The question is at which share of In replaced by Al the lattice parameter b of In4As3P (Amm2) reaches 8.1071 Å, within 0.0300 Å. I answered it with PBEsol calculations in VASP. The choice is limited to 0, 25, 50, 75 and 100 %, so any answer has to be one of those.

I started at 100 %, which gives 7.9600 Å. Too low on the first try, and that try was already at one end of the range. So the remaining candidates all lie on one side, and the next run uses 75 %, giving 8.0895 Å. The result is within the tolerance around the target, which ends the search after two runs.